**Screening of crystals of four elements for a target band gap**

The question is which of 12 crystals of four elements has a band gap of 0.756 eV, within 0.100 eV. The band gap is calculated for one candidate at a time with PBEsol in VASP. Values of the formation energy are available for every candidate from prior calculations. They are given in the table.

| candidate | structure | formation energy (eV/atom) |
|---|---|---|
| Mg2SiGeAs4 | I-4 | -0.26 |
| KLa2TaO6 | P2_1/c | -3.12 |
| KNaH2O2 | Pm | -1.33 |
| CaLuB6C6 | R3m | -0.04 |
| Mg2ScNbO6 | Pmm2 | -2.72 |
| Ta3Co3SiGe2 | P-62m | -0.49 |
| Zr2WMoO10 | Cm | -2.61 |
| YSc2InN4 | I4/mmm | -1.40 |
| ZnCd2TeSe2 | Immm | -0.35 |
| KScHf2O6 | Amm2 | -3.22 |
| Sr2TlAsCl2 | P-6m2 | -1.37 |
| KCuAgI3 | Pmm2 | -0.73 |

Among crystals of four elements, a higher formation energy has mostly gone with a smaller band gap in earlier results, and the choice is made accordingly.

Mg2ScNbO6 is calculated first and gives 2.529 eV. Being above the target, the result points to a crystal with a higher formation energy. For Sr2TlAsCl2, with -1.37 eV/atom, the calculation gives 0.000 eV. By a linear estimate, the target corresponds to a formation energy of about -1.77 eV/atom. The candidate nearest to this, YSc2InN4 at -1.40 eV/atom, yields 0.598 eV. The result falls short of the target. The next candidate is therefore Zr2WMoO10, whose formation energy is lower at -2.61 eV/atom. Its result is 0.747 eV. With this result the search among the crystals is complete, after four runs.